Which of these 12 films that contain silicon comes to a work function of 4.65 eV, within 0.06 eV? Each is calculated in turn with PBE using SIESTA. Earlier calculations give the mean nearest-neighbour distance of each candidate:

```
candidate        crystal structure                     film  mean nearest-neighbour distance (Å)
SrLaNi4Si4(100)                  –   8 Å, Sr at the surface                                2.434
HfCoNiSi2(100)               I-4m2                    3.7 Å                                2.276
NiSi(010)                     Pnma                   10.2 Å                                2.282
NiPtSi2(100)                Pmn2_1                    7.0 Å                                2.331
CaSi(001)                     Cmcm                    9.7 Å                                2.764
CaAlSi(11-20)                P-6m2                    4.2 Å                                2.667
BaY2Si3(100)                     –    8 Å, Y at the surface                                2.794
NiIrSi2(100)                Pmn2_1                    5.2 Å                                2.320
TiSi(001)                     Pnma                    7.5 Å                                2.468
VSi2(0001)                  P6_422                    8.4 Å                                2.490
ZrTiSi2(010)                     –   8 Å, Zr at the surface                                2.635
Ti2NiPtSi4(010)                  –  13 Å, Ni at the surface                                2.459
```

Earlier results for films that contain silicon show that those with a larger mean nearest-neighbour distance mostly have a smaller work function. This guides the choice among the candidates.

Starting with Ti2NiPtSi4(010), we obtain a work function of 4.36 eV.

Since the value falls short of the target, NiPtSi2(100) follows, with a smaller mean nearest-neighbour distance of 2.331 Å. It yields 4.71 eV.

Its value matches the target of 4.65 eV within the tolerance, so this is the crystal the search looked for.